The elastic constant C13 of crystals that contain germanium: a search for a given value

To identify which of 15 crystals that contain germanium reaches an elastic constant C13 of 56.67 GPa within 4.00 GPa, the elastic constant C13 is calculated candidate by candidate with PBE as implemented in the unnamed plane-wave code.

As a starting point, the mean nearest-neighbour distance of each candidate, as determined in earlier calculations, is shown below.

```
candidate   structure  mean nearest-neighbour distance (Å)
Ge3P4          P6_3/m                                2.366
Ge2SnN4           R3m                                2.003
Si14GePb        P-42m                                2.397
MgZnGe2O6          R3                                1.922
ZrHfSiGeO8        I-4                                1.800
Li6WGeS8        P-42m                                2.314
ZnCdGe2O6          R3                                1.930
Ge2Pb3C          P3m1                                2.556
SiGe3Sn2N8       R-3m                                1.986
MgGeN2           P3m1                                1.893
GePbC2           P3m1                                2.067
Si4GeC5          P3m1                                1.904
Hf2GeN4         I-42d                                1.933
GeO2         P4_2/mnm                                1.899
Ba2MoGeO6      P4/mmm                                2.175
```

Earlier results indicate that, within crystals that contain germanium, the elastic constant C13 mostly falls as the mean nearest-neighbour distance rises: those with a larger mean nearest-neighbour distance have a lower elastic constant C13. The search was directed on this basis.

A value of 50.25 GPa is found for the first candidate, Si4GeC5. The result lies below the target. Accordingly, MgGeN2, whose mean nearest-neighbour distance of 1.893 Å is smaller, is calculated next and gives 58.95 GPa. This crystal meets the target within the tolerance and is thus the one being looked for.